This section searches 13 crystals of space group P3m1 that contain lead for one with a minimum optical phonon frequency of 36.6 cm⁻¹. A deviation of 1.0 cm⁻¹ is allowed. Each candidate is calculated separately with PET-OMat-S in UPET.

The next table shows one value per candidate. It is the bulk modulus, taken from earlier calculations.

| candidate | bulk modulus (GPa) |
|---|---|
| Ge6SnPb | 45.49 |
| HgPbTeSe | 29.98 |
| TaSnPbC | 61.39 |
| MgPb2Se2S | 49.79 |
| Si6Ge7Pb2C | 61.28 |
| Si2Ge3Pb | 52.32 |
| Ge5Pb3 | 40.01 |
| Sn2PbC3 | 106.02 |
| Ge13Pb3 | 45.98 |
| Ge7Pb | 47.70 |
| VPbAsN | 78.69 |
| NbSnPbC | 58.75 |
| SiGe2Pb | 46.63 |

Among crystals of space group P3m1 that contain lead, a higher bulk modulus mostly goes with a higher minimum optical phonon frequency. This is known from earlier results. It helps us choose the next candidate. The search begins with HgPbTeSe. Its minimum optical phonon frequency is 18.2 cm⁻¹. The value lies below the target. A crystal with a higher bulk modulus is therefore next. This is Si2Ge3Pb, at 52.32 GPa. The result is 36.4 cm⁻¹. The result lies within the tolerance. This crystal is the answer, found after two runs.